### Cu2HgSiTeSeS2 (Cm): setting the volume per atom with the strain along [001] under uniaxial stress

The question here is at which strain along [001] under uniaxial stress the volume per atom of Cu2HgSiTeSeS2 (Cm) reaches 22.35 Å³, within 0.01 Å³. We answer it with r2SCAN calculations in the unnamed plane-wave code. The available settings are limited to 0, +1, +2 and +3 %.

The first calculation is done at +3 %. It comes out at 22.37 Å³. Our current value is too high, and stretching a crystal usually gives it more volume. The search therefore moves to +2 %, which gives 22.31 Å³. The search ends without a match. The target of 22.35 Å³ falls between the results of the neighbouring settings +2 % and +3 %, yet both miss it by more than the tolerance. Of the two, +3 % comes closest with 22.37 Å³. Drawing a straight line between them puts the target at about +2.7 %.